Uniaxial stress of HfCl4 (P2/c) as a function of strain along [001] under uniaxial stress

Calculations with VASP 6.6.1 at the PBE+D3(BJ) level are used to find the strain along [001] under uniaxial stress at which HfCl4 (P2/c) has a uniaxial stress of 0.23 GPa ± 0.03 GPa. The permitted settings are -1, -0.5, +0.5 and +1 %. No other values can be requested.

Run 1: -0.5 %, result -0.17 GPa.

The current value is too low. Since more stretching needs more tensile stress, the next setting is +0.5 %, which gives 0.16 GPa.

The change was in the right direction but short of the target. At +1 %, the result is 0.32 GPa.

No setting reaches the target. +0.5 % and +1 % are neighbouring settings whose results bracket 0.23 GPa, but neither lies within the tolerance. The closest is +0.5 %, with 0.16 GPa. Linear interpolation between the two results reaches 0.23 GPa at about +0.72 %.